At which pressure does the mean nearest-neighbour distance of ZnCdSn2O4 (Pmm2) reach 2.0957 Å, within 0.0020 Å? To answer this, calculations with PBE+D3(BJ) in VASP 6.6.1 are run at several settings. Runs can be made at 0, 3, 6 and 9 GPa, but not at values in between or beyond these.

The search opens with a run at 0 GPa, and the result is 2.1024 Å. The result up to this point is too high. It is known that pressure usually brings the atoms closer together, so the setting has to be shifted accordingly, and with 6 GPa the calculation gives 2.0832 Å. Drawing a straight line through the two latest results, we expect the target near 2.1 GPa. We therefore run at 3 GPa, the closest setting available, and obtain 2.0903 Å. The search ends without a suitable setting. The results for the neighbouring settings 0 GPa and 3 GPa lie on either side of the target of 2.0957 Å, but neither falls within the tolerance. The closer of the two is 3 GPa, with 2.0903 Å, and a straight line between the two results would reach the target at about 1.7 GPa.